For Ga6SbAs3PN (Cm), the biaxial strain in the (010) plane is sought at which the volume per atom equals 21.56 Å³ to within 0.03 Å³. The runs were made in MACE with MACE-MPA-0. The choice of setting is confined to -1, -0.5, 0, +0.5 and +1 %, as runs cannot be performed anywhere else.

A first run was made at 0 %, giving 21.80 Å³. With the value so far being too high, the search is moved towards -1 %, because stretching a crystal usually gives it more volume. This run gives 21.55 Å³. This agrees with the target of 21.56 Å³ within the tolerance. The search is therefore completed, after two runs.